## Tuning the lattice parameter c of TaAl2 (P6_222) by pressure

Using GPAW with PBEsol, runs at several values of the pressure are made until the lattice parameter c of TaAl2 (P6_222) is within 0.01 Å of 6.93 Å. Runs are available only at the following settings: 0, 4, 8, 12 and 16 GPa.

The first calculation is done at 12 GPa and comes out at 6.80 Å. The value so far is too low. Since pressure usually shortens the lattice parameters, the next setting to try is 8 GPa, and it gives 6.84 Å.

From a straight line through the two latest results, the target should be reached at roughly -1.0 GPa. At 0 GPa, the nearest setting available, the result is 6.93 Å. The result lies within the tolerance, and the search is finished.